Here we look for a biaxial strain in the (001) plane that brings the strain normal to the plane of ZrHf4C5 (I4/mmm) to 0.53 %. The tolerance is 0.07 %. The runs use PBE in CP2K 2026.2. Only a fixed set of settings can be run: -1.5, -0.75, +0.75 and +1.5 %.

At -1.5 %, the first run gives 0.67 %.

With the value too high, we look to what we know: a crystal that is stretched in a plane usually gets thinner across it. This points to -0.75 %, which gives 0.33 %. Here the search ends without a match. Between the neighbouring settings -1.5 % and -0.75 %, the results bracket 0.53 %. Neither is close enough. The closer one is -1.5 %, at 0.67 %. A straight-line estimate puts the target at roughly -1.19 %.